Calculations with LDA in CP2K serve to determine the biaxial strain in the (001) plane at which GeSnS2 (Cm) reaches a volume per atom of 20.85 Å³, within 0.03 Å³. Calculations can be carried out only at the following settings: -1.5, -0.75, 0, +0.75 and +1.5 %.

Starting at 0 %, the result is 21.01 Å³. So far the result is too high, and stretching a crystal usually gives it more volume. This points to −1.5 % as the next setting, which yields 20.73 Å³. Drawing a straight line through the last two results points to about −0.86 %. At −0.75 %, the nearest setting available, the result is 20.86 Å³. Here the result falls within the tolerance, which concludes the search.